**Biaxial strain in the (001) plane as a means of setting the mean nearest-neighbour distance of InN (zinc blende)**

We determine the biaxial strain in the (001) plane at which the mean nearest-neighbour distance of InN (zinc blende) reaches 2.1489 Å to within 0.0010 Å, using r2SCAN calculations performed with GPAW 26.7.0. In the present work, only the settings -4.5, -3, -1.5 and 0 % were accessible to calculation.

The search starts at 0 % and returns 2.1630 Å. The value obtained so far is too high. Since stretching a crystal usually moves its atoms apart, the next run used -3 %, which gave 2.1486 Å. This value lies within the tolerance, and the search therefore ends after two runs.